The goal here is to find, among 15 crystals of space group C2/m, one with a maximum zone-centre phonon frequency without LO shift of 217.46 cm⁻¹, within 20.00 cm⁻¹. Candidates were calculated one after another with MACE-MPA-0 in MACE. For reference, here is the mean nearest-neighbour distance of every candidate, taken from previous calculations.

| candidate | mean nearest-neighbour distance (Å) |
|---|---|
| Li3SbAs2O6 | 2.0595 |
| Zr2HfMoS8 | 2.5049 |
| Co2NiIrSi8 | 2.3270 |
| Cr2FeAuO4 | 2.0075 |
| NbRu4Mo | 2.6073 |
| ScInO3 | 2.0758 |
| VCrPt4 | 2.6977 |
| Ta2W3 | 2.7432 |
| Fe3CoNi8 | 2.4973 |
| ScAlIn2N4 | 2.1902 |
| TiMo2SnS8 | 2.4508 |
| La2AlFeO6 | 2.0306 |
| NiCu2Pt | 2.5640 |
| Mg2CuHg3O6 | 2.0476 |
| ScAl6GaN8 | 2.0273 |

Earlier data on crystals of space group C2/m point the way here. Those with a larger mean nearest-neighbour distance mostly show a lower maximum zone-centre phonon frequency without LO shift. Starting with TiMo2SnS8, the calculated maximum zone-centre phonon frequency without LO shift is 331.73 cm⁻¹. Too high, so we looked for a larger mean nearest-neighbour distance. The choice is NiCu2Pt, whose mean nearest-neighbour distance is 2.5640 Å, and the result is 231.52 cm⁻¹. That matches the target of 217.46 cm⁻¹, and the search ends with this crystal.